The task is to find, among 16 crystals that contain calcium, one whose elastic constant C12 is 44 GPa to within 2 GPa. Each candidate is calculated separately with PET-MAD-S 1.6+D3(BJ) in UPET.

We begin from earlier calculations, which give the following mean nearest-neighbour distance for the candidates.

```
candidate	mean nearest-neighbour distance (Å)
Ca4CI4 (I4/mmm)	2.93
CaZrS3 (R32)	2.60
Rb2CaZnF6 (P4/mmm)	2.24
CsRb4Ca2As3 (I4/mmm)	3.37
CaMoN2 (P6_3/mmc)	2.19
Ba3CaBr8 (Pm-3m)	3.18
Ba3CaCl8 (Pm-3m)	3.01
CaAlSbO (P6_3mc)	2.14
SrCa2SbN (P4/mmm)	2.65
Ba3CaH8 (Pm-3m)	2.52
Ca2BrCl3 (P3m1)	2.77
Sr2CaF6 (P-3m1)	2.41
CaAlAsO (P6_3mc)	2.07
Cs5Ca2As3 (I4/mmm)	3.45
Ca2H2BrCl (P4mm)	2.51
SrCaI2F2 (R-3m)	2.78
```

Earlier results for crystals that contain calcium show that those with a larger mean nearest-neighbour distance mostly have a lower elastic constant C12. This guides the choice.

First, Rb2CaZnF6 is calculated. The result is 31 GPa.

The value falls short of the target, which points to a crystal with a smaller mean nearest-neighbour distance. CaAlSbO has 2.14 Å, and its calculation gives 43 GPa.

Its value matches the target of 44 GPa within the tolerance, and the search stops after two runs.